## Finding the pressure that gives MgCdSn2O6 (R3) a chosen lattice parameter a

For MgCdSn2O6 (R3), we look for the pressure that gives a lattice parameter a of 5.420 Å, to within 0.006 Å. Each run is a PBE calculation in VASP. Only the settings 0, 4, 8 and 16 GPa are open to calculation, and no values in between can be tried.

At 0 GPa, the starting point, the result is 5.455 Å. So far the value is too high. Physics gives a clear hint here: pressure usually shortens the lattice parameters. Following that hint, we move to 4 GPa and obtain 5.418 Å. That is close enough to the target of 5.420 Å, so we stop.